One of 11 crystals of space group P-6m2 is to be identified whose maximum zone-centre phonon frequency without LO shift comes to 728.16 cm⁻¹, within 20.00 cm⁻¹. The candidates are calculated in turn with SevenNet-0 in SevenNet 0.13.0. The bulk modulus of each candidate is known from earlier calculations and is listed in the following table.

```
candidate    bulk modulus (GPa)
LiMn6In3Sb3               64.05
Na6BiP                    18.40
Na6BiSb                   16.92
TaCdSe2                   54.52
Cs2TiPCl                  20.71
Ni2BiSb                  103.94
TiW2CN2                  363.30
Na6BiAs                   17.12
ScAlBi2O6                150.61
Sc4AgPb                   70.03
Ti4TeO3                  163.02
```

The selection relies on a trend found earlier for crystals of space group P-6m2: a higher bulk modulus mostly accompanies a higher maximum zone-centre phonon frequency without LO shift. For Na6BiAs, the first candidate, the calculation gives 175.22 cm⁻¹. Since the value is too low, the search moves to a higher bulk modulus and takes TiW2CN2 (363.30 GPa), which yields 722.85 cm⁻¹. This is the crystal that was looked for, and the search stops here.